This search covers 9 films that contain tellurium. The target is an electron affinity of 3.54 eV, with a tolerance of 0.04 eV, and I calculate the candidates singly with HSE06@PBE in GPAW 26.7.0. The crystal structures used here had already been relaxed with PBEsol before I ran these calculations. Earlier calculations already provide the band gap of each candidate. I list these values here.

| candidate | crystal structure | film | band gap (eV) |
|---|---|---|---|
| BaCaTe2(110) | – | 10 Å, Ca at the surface | 2.4 |
| Ge2SnTe2Se(010) | Cm | 4.2 Å | 0.9 |
| Cd2TeS(110) | – | 9 Å, S at the surface | 1.7 |
| ZnCd2Te3(010) | Imm2 | 6.7 Å | 2.3 |
| SnPbTeSe(11-20) | R3m | 8.8 Å | 1.2 |
| Pb3TeSeS(110) | I4mm | 9.3 Å | 1.1 |
| Zn2TeSe(11-20) | P3m1 | 4.1 Å | 3.6 |
| ZnCd3HgTe5(010) | Cm | 6.8 Å | 2.1 |
| Ge5Te4S(010) | Cm | 8.2 Å | 1.0 |

I used a trend from earlier results for films that contain tellurium. Those with a larger band gap mostly have a smaller electron affinity.

First I calculated Zn2TeSe(11-20), and the electron affinity is 2.76 eV. Since the result is too low, I moved to ZnCd2Te3(010), whose band gap is smaller at 2.3 eV. The result is 3.25 eV. A straight line through the last two results puts the target at a band gap of about 1.5 eV. Of the remaining candidates, Cd2TeS(110) comes nearest (1.7 eV), and it gives 4.26 eV. From a linear estimate over the last two runs, the band gap should be about 2.1 eV. The closest remaining candidate is ZnCd3HgTe5(010) at 2.1 eV, which gives 3.49 eV. At this stage I have no further candidate to try. According to my results and the rule behind the search, the band gap of the wanted crystal should be between 1.7 eV and 2.1 eV, and none of the untried crystals lies there. The closest I reached was 3.49 eV, for ZnCd3HgTe5(010).